The task is to find, among 12 crystals of three elements, one whose formation energy is -0.4349 eV/atom to within 0.0700 eV/atom. Each candidate is calculated separately with PBEsol in CP2K 2026.2. The mean atomic mass of every candidate is already known and is listed below.

```
candidate,structure,mean atomic mass (u)
LuB2C2,P4/mbm,44
Na2HgSn,F-43m,91
Pd5Pt3Se8,P1,109
Ir8SiGe3,Pmm2,149
Zr2Mo3N5,P-6m2,54
CoPdSi2,P2_1,55
InB3O6,C2,24
TaNb3Al8,Cm,56
Si2Sb2O7,Fd-3m,37
La2In8Rh,P4/mmm,118
B2SbN,P-4m2,39
TaFeSb,half-Heusler,120
```

Among crystals of three elements, a higher mean atomic mass mostly goes with a higher formation energy, according to earlier results. We use this to choose the next candidate.

1. The search starts with Pd5Pt3Se8, which gives -0.2263 eV/atom.
2. The result is above the target. We therefore turn to a crystal with a lower mean atomic mass, namely Na2HgSn (91 u), and obtain -0.2083 eV/atom.
3. Contrary to expectation, the result for Na2HgSn lies further from the target. The mean atomic mass is only a rough guide, and we continue. Since the value is too high, we choose TaNb3Al8, whose mean atomic mass is lower, at 56 u. Its result is -0.3060 eV/atom.
4. To bring the value down, we pick a crystal whose mean atomic mass is lower: Zr2Mo3N5, at 54 u. The result is -0.9660 eV/atom.
5. This is too low, so the next candidate should have a higher mean atomic mass: CoPdSi2, with 55 u. It gives -0.4485 eV/atom.

No further crystals need to be checked, since this one is within the tolerance of the target.